The task is to find a crystal with a maximum atomic spin moment of 3.189 μB, within 0.060 μB. There are 8 crystals of the CsCl type to choose from. We calculate them one by one with PBE in Quantum ESPRESSO 7.5. The structures used here come from an earlier relaxation with PBEsol.

We already have the density of states near the Fermi level for all candidates from earlier calculations. They are listed below.

```
candidate	DOS within 0.2 eV of the Fermi level (states/eV per atom)
CoPt	1.620
CoRh	1.422
FeRh	0.947
MnRh	0.745
MnHg	0.845
CoRu	1.716
MnZn	0.501
FeNi	1.532
```

Earlier results for crystals of the CsCl type show a pattern. Those with a higher density of states near the Fermi level mostly have a smaller maximum atomic spin moment. We use this to choose the next candidate. First we calculate CoRh. Its maximum atomic spin moment is 2.152 μB. Too low. We need a lower density of states near the Fermi level, so we take MnHg (0.845 states/eV per atom). It gives 3.777 μB. A linear estimate through the two most recent results gives a density of states near the Fermi level of about 1.054 states/eV per atom. Of the candidates still available, FeRh lies nearest at 0.947 states/eV per atom, and its result is 3.213 μB. It is within the tolerance, so the search ends with this crystal.